We looked for the pressure that brings the Debye temperature of LiZnP (half-Heusler) to 540.0 K, with a tolerance of 2.0 K, using PBEsol in Quantum ESPRESSO. The runs were limited to 0, 3, 6 and 12 GPa, so no other settings were available to us.

The first run, at 0 GPa, gives 510.2 K. The value from the first run, at the extreme setting, was too low. With only one direction left to go, we moved on to 6 GPa. This run gave 540.2 K. That lies within the tolerance of the target, so no more runs are needed.